Determination of the pressure that yields a target volume per atom in BaSrHfTiO6 (F-43m)

For BaSrHfTiO6 (F-43m), the pressure is sought at which the volume per atom comes to 13.1 Å³, with a tolerance of 0.1 Å³. The runs are PBEsol calculations performed in Quantum ESPRESSO. Only the settings 0, 5, 10, 15 and 20 GPa are accessible to the calculations.

Starting at 15 GPa, the calculation returns 12.2 Å³. The current value is too low. It is known that pressure lowers the volume per atom. The search therefore moves to 10 GPa, which yields 12.5 Å³. From a linear estimate based on the last two runs, the target lies at about 0.0 GPa. The next run is therefore made at 0 GPa, the nearest available setting, and gives 13.1 Å³. The target, 13.1 Å³, is thus reached within the tolerance after three runs.

The following table collects all runs described above, in chronological order.

```
pressure (GPa)  volume per atom (Å³)
15                              12.2
10                              12.5
0                               13.1
```